We search 11 crystals that contain aluminium for one with a maximum zone-centre phonon frequency without LO shift of 488.01 cm⁻¹ to within 10.00 cm⁻¹. Candidates are calculated one after another using GFN1-xTB in tblite 0.8.0.

The table below lists the known mean atomic mass of every candidate.

| candidate | structure | mean atomic mass (u) |
|---|---|---|
| AlB3P2N2 | P-6m2 | 19 |
| Al6GaAs6P | Cm | 51 |
| Al4AsP3 | Cm | 34 |
| Al7As2P3N2 | Cm | 33 |
| AlGa3InP5 | R3m | 51 |
| AlGa7As6P2 | R3 | 64 |
| Al2In3P5 | I-4m2 | 55 |
| AlB4AsP4 | Imm2 | 27 |
| Al2Ga3InP6 | Pm | 47 |
| AlGa5As4P2 | R3 | 61 |
| Al3Ga3AsP5 | P1 | 43 |

Earlier results for crystals that contain aluminium show a tendency for the maximum zone-centre phonon frequency without LO shift to be lower when the mean atomic mass is higher. This is used to guide the selection.

1. A first calculation for Al3Ga3AsP5 yields 394.48 cm⁻¹.
2. Since the result is too low, the next candidate should have a lower mean atomic mass. We choose Al4AsP3, with 34 u, and obtain 395.26 cm⁻¹.
3. Because this is too low, the search moves to AlB4AsP4, a crystal with a lower mean atomic mass of 27 u. Its result is 730.07 cm⁻¹.
4. A linear estimate from the last two results places the target near a mean atomic mass of 32 u. The closest remaining candidate is Al7As2P3N2 (33 u), which yields 491.31 cm⁻¹.

The search thus ends with this crystal, which meets the target within the tolerance.